### Searching crystals of three elements for a target effective electron mass

The search covers 11 crystals of three elements and seeks an effective electron mass of 0.17 mₑ, within 0.02 mₑ, using PBEsol in VASP 6.6.1 for one candidate after another. The table below lists the band gap for each candidate, taken from earlier calculations.

| candidate | band gap (eV) |
|---|---|
| NaScO2 (I4_1/amd) | 3.5 |
| Lu4SO5 (C2) | 3.4 |
| Ba2AuP (Heusler) | 0.6 |
| HgPb2S3 (P3m1) | 0.4 |
| CuAg3S2 (Ibam) | 0.7 |
| Sr4TeSe3 (Pm-3m) | 1.9 |
| Pb6TeS5 (P3m1) | 0.7 |
| Sn4Se7S (P1) | 1.1 |
| Ti2CN4 (P-3m1) | 0.9 |
| CsPbBr3 (Amm2) | 1.6 |
| ZrSnO4 (Cmmm) | 2.1 |

Among crystals of three elements, a larger band gap mostly goes with a larger effective electron mass, according to earlier results. The search uses this to choose candidates.

Starting with ZrSnO4, the search obtains 0.37 mₑ. The value is too high, so CsPbBr3, with a smaller band gap of 1.6 eV, comes next and gives 0.22 mₑ. The last two results, joined by a straight line, point to a band gap of about 1.4 eV. Sn4Se7S (1.1 eV) lies nearest and gives 0.17 mₑ. The search ends with Sn4Se7S, which gives 0.17 mₑ and so meets the target of 0.17 mₑ. It took three runs.